Which of 9 films with (100) faces has an ionisation energy of 6.0 eV, within 0.1 eV? We calculate the ionisation energy with PBE in GPAW 26.7.0, one candidate at a time.

The table below gives the mean nearest-neighbour distance for each candidate, taken from earlier calculations.

```
candidate	crystal structure	film	mean nearest-neighbour distance (Å)
Al2O3(100)	C2/m	5.8 Å	1.806
Sn2SeS(100)	Pmn2_1	8.2 Å	2.632
HfGeO4(100)	Cmmm	9.8 Å	1.927
SnSiO4(100)	I-4	8.0 Å	1.697
LiAg3Cl4(100)	C2/m	19.1 Å	2.620
ZrHfO4(100)	Cmmm	10.4 Å	2.035
Te5Se(100)	C2	11.7 Å	2.733
Cd2SnF6(100)	I4/mmm	4.0 Å	2.217
GaTlTeSe(100)	P4/mbm	4.2 Å	2.723
```

The choice is guided by earlier results for films with (100) faces, in which a larger mean nearest-neighbour distance mostly goes with a lower ionisation energy. First, Sn2SeS(100) is calculated, with a result of 5.1 eV. Since the result is below the target, the next candidate should have a smaller mean nearest-neighbour distance. We choose Cd2SnF6(100) (2.217 Å), which gives 6.0 eV. The result is within the tolerance, so this is the crystal we were looking for.